Among 14 crystals that contain hafnium, we look for one with a formation energy of -2.91 eV/atom within 0.10 eV/atom, calculating candidates one at a time with PBE in GPAW. Earlier calculations give the following values of volume per atom for the candidates.

```
candidate           volume per atom (Å³)
HfTaSiGe (Pmmm)                    17.38
HfWTe8 (P422)                      30.43
Hf2SeSF4 (P4/mmm)                  21.73
HfTiTe4 (Pc)                       27.63
HfNbO4 (Pc)                        11.04
Hf3W2MoN6 (P3)                     11.70
Zr3Hf3Ti2O16 (C2)                  11.22
HfRu2W (Pmmm)                      16.12
ZrHf2TiC2N2 (P3m1)                 11.77
HfRu (CsCl type)                   17.12
HfTiSi2 (Cmmm)                     16.26
Zr2HfTaN4 (P3m1)                   11.61
HfTi2NbSi4 (Pmmm)                  15.80
LiHf2CuSe5 (Cmcm)                  23.67
```

For crystals that contain hafnium, earlier results indicate that the formation energy is mostly higher where the volume per atom is larger. This guides the choice.

1. For the first candidate, ZrHf2TiC2N2, the formation energy is -1.15 eV/atom.
2. Since the result is too high, we turn to a smaller volume per atom and take HfNbO4 (11.04 Å³). It gives -2.95 eV/atom.

This is the crystal sought, and the search ends.